### The density of TaVCN (Pmm2) as a function of the strain along [100] under uniaxial stress

We seek the strain along [100] under uniaxial stress at which TaVCN (Pmm2) has a density of 10.602 g/cm³. A deviation of 0.010 g/cm³ is accepted. The density is calculated with PBE, using the unnamed plane-wave code. The choice of setting is limited. A run can be made at -1.5, -0.75, 0, +0.75 and +1.5 % only.

We begin at +0.75 %. The result is 10.501 g/cm³. The current value is too low. We recall that stretching a crystal usually lowers its density. This points to −0.75 % as the next setting, and the calculation gives 10.605 g/cm³. This lies within the tolerance of the target, so the search ends. By interpolation, the setting for exactly 10.602 g/cm³ is about −0.707 %.